The volume per atom of Ba2Hf3PbO9 (P4/mmm) should reach 14.867 Å³ within 0.030 Å³. The biaxial strain in the (110) plane is varied to find the point. Method: PBE, program: VASP 6.6.1. Calculations can be done for -1.5, -0.75, 0, +0.75 and +1.5 % and for no other settings.

The search starts at 0 %, which gives 14.661 Å³. Current value: too low. Since stretching a crystal usually gives it more volume, the search moves toward +0.75 %. The run at +0.75 % gives 14.806 Å³. The last step went the right way but not far enough. The next run is at +1.5 %. It gives 14.952 Å³. The search ends without a match. Settings +0.75 % and +1.5 % bracket the target of 14.867 Å³. Neither is close enough. +0.75 % comes closest, with 14.806 Å³. Interpolating between the two gives about +1.06 %.